## Searching among films with (100) faces that contain fluorine for a wanted ionisation energy

We want to find, among 10 films with (100) faces that contain fluorine, a crystal with an ionisation energy of 6.26 eV, allowing 0.10 eV either way. The ionisation energy is calculated for one candidate after another with PBE in GPAW. Here is the band gap for each candidate, as found in earlier calculations.

| candidate | crystal structure | film | band gap (eV) |
|---|---|---|---|
| Mg2Zn2ClF7(100) | – | 13 Å, Cl at the surface | 1.47 |
| Mg2Zn2HF7(100) | – | 13 Å, H at the surface | 2.27 |
| Cd3Br4F2(100) | I4/mmm | 16.2 Å | 1.78 |
| BaSrF4(100) | Pmn2_1 | 4.0 Å | 6.40 |
| MgF2(100) | rutile | 11.7 Å | 6.42 |
| Mg2ClF3(100) | – | 9 Å, Cl at the surface | 3.37 |
| Mg3Br4F2(100) | I4/mmm | 7.8 Å | 3.88 |
| Al4N3F3(100) | C2 | 12.3 Å | 1.53 |
| BaClF(100) | P4/nmm | 4.4 Å | 5.57 |
| SrZnPF(100) | P4/nmm | 6.1 Å | 0.76 |

Earlier results tell us something helpful about films with (100) faces that contain fluorine: those with a larger band gap mostly have a higher ionisation energy. We let this guide the search. First up is BaClF(100), for which we obtain 7.40 eV. To bring the value down toward the target, we try Mg3Br4F2(100), with a smaller band gap of 3.88 eV. The result is 7.33 eV. We are above the target, so we go to Mg2Zn2HF7(100), whose band gap of 2.27 eV is smaller. This gives 6.20 eV. This crystal matches the target closely enough, and the search is complete.